# Search among crystals of space group F-43m for a set density

This memo tracks a search over 14 crystals of space group F-43m. Target density: 5.552 g/cm³, within 0.200 g/cm³. Runs use PBE in VASP, one crystal at a time. The table lists the known mean atomic mass of each candidate.

```
candidate,mean atomic mass (u)
Sr4HfO,91
Pd3PtSe4,104
Sb3S5,66
InBiSe4,107
LaPSe4,81
InRu2,106
TaSi2,79
BiO5,48
HoSiI4,117
Zr4Ag,95
Al4Cu,34
RbLiAlH4,18
TiAl3,32
Al4Cd,44
```

Earlier results for crystals of space group F-43m show that a higher mean atomic mass mostly goes with a higher density. This guides the choice. The first run is on Sr4HfO. It gives 3.821 g/cm³. The result is below target. We move to a higher mean atomic mass and pick HoSiI4 (117 u). Result: 5.543 g/cm³. This is the crystal that was looked for. The search ends after two runs.